Question: which of the 11 sheets that contain selenium has an electron affinity of 4.04 eV, within 0.05 eV? I calculate the electron affinity with LDA in SIESTA, one candidate at a time. Before these calculations I had relaxed all crystal structures with PBE.

For each candidate the band gap is already known from earlier calculations, as follows.

| candidate | band gap (eV) |
|---|---|
| Ga3TeSe2 | 1.51 |
| Al4Ga2Se3S3 | 1.99 |
| Ga3TeSeS | 1.60 |
| MoSeS | 1.51 |
| Bi2Sb2SeS5 | 0.68 |
| WSeS | 1.63 |
| Ga6Te2SeS3 | 1.65 |
| Al2SeS | 1.92 |
| Al2Ga4Se3S3 | 2.11 |
| Ga6Te2Se3S | 1.54 |
| Bi2Sb2Te2SeS3 | 0.39 |

For sheets that contain selenium, earlier results suggest that the electron affinity is mostly smaller where the band gap is larger. I pick candidates on that basis. First candidate: Ga6Te2SeS3. Its electron affinity comes out as 4.11 eV. Too high. I switch to a larger band gap, choosing Al2SeS at 1.92 eV: 4.04 eV. The search ends with Al2SeS at 4.04 eV, in two runs.